Which biaxial strain in the (001) plane brings the Fermi velocity of TiRh (P4/mmm) to 3.94 ×10⁵ m/s, within 0.02 ×10⁵ m/s? r2SCAN calculations in VASP 6.6.1 are made at several settings to find out. Runs are available only at -2, -1, 0, +1 and +2 %.

At -1 %, the first result is 3.81 ×10⁵ m/s.

This is too low, and one run does not show which way to go. A second run at -2 % gives 3.94 ×10⁵ m/s. This is within the tolerance. The search ends after two runs.